### A search of crystals that contain nitrogen for a prescribed effective hole mass

Among 11 crystals that contain nitrogen, we seek a crystal whose effective hole mass equals 0.168 mₑ to within 0.020 mₑ. Candidates are calculated one after the other with rev-vdW-DF2, using CP2K 2026.2. The structures used here are those obtained earlier by relaxation with r2SCAN. The following table lists the candidates together with their band gap, taken from earlier calculations.

```
candidate      structure  band gap (eV)
Sc3Al2InN6            C2          1.280
Sc3AlInN5            R3m          0.883
Sc5InN6               Cm          1.117
Sc2AlInN4           Pmm2          1.200
Hf3N2O3             Cmcm          3.438
La2Sc8AlInN12       C2/m          0.538
AlGa4BN6            P3m1          2.410
Al5BN6              P3m1          4.226
Ta3NbN4               C2          0.509
Sc3InN4             C2/c          1.047
Si5GeN8               Pm          4.064
```

For crystals that contain nitrogen, previous calculations indicate that the effective hole mass is mostly larger where the band gap is larger. The candidates are selected on this basis.

Starting with Sc3Al2InN6, one obtains 0.527 mₑ. Being above the target, the result points to a crystal with a smaller band gap. For Ta3NbN4, with 0.509 eV, the calculation gives 0.178 mₑ. With this result the search among the crystals is complete, after two runs.